### Searching crystals that contain tin for a wanted density

This search covers 11 crystals that contain tin. The goal is a density of 4.51 g/cm³, within 0.20 g/cm³. Candidates are calculated one at a time with PBE in GPAW.

Each candidate comes with a known mean atomic mass. Here are the values.

| candidate | structure | mean atomic mass (u) |
|---|---|---|
| Cu2AgSn | P-6m2 | 88.42 |
| Si6SnC | Pm | 37.40 |
| Sn2SeS | P4/mmm | 87.11 |
| TaSiSnC | Pmm2 | 84.94 |
| SnPb2C | P6_3mc | 136.28 |
| SrTiSi2Sn2 | Amm2 | 71.51 |
| OsSnTe | Pmn2_1 | 145.51 |
| Si2Ge3Sn | P3m1 | 65.46 |
| MgSn2O3 | P2_1/m | 51.62 |
| SnPb2SeS2 | Cm | 112.70 |
| CdSnTeSe | P3m1 | 109.42 |

For crystals that contain tin, earlier results link two properties. A higher mean atomic mass mostly comes with a higher density. We pick candidates with this in mind.

1. The first candidate is TaSiSnC. Its density comes out as 8.26 g/cm³.
2. The last result is too high. We therefore try Si6SnC, whose mean atomic mass of 37.40 u is lower. This gives 3.29 g/cm³.
3. A linear estimate from the last two results points to a mean atomic mass near 49.07 u. The closest remaining candidate is MgSn2O3 (51.62 u). The result is 4.55 g/cm³.

This crystal meets the tolerance. The search ends after three runs.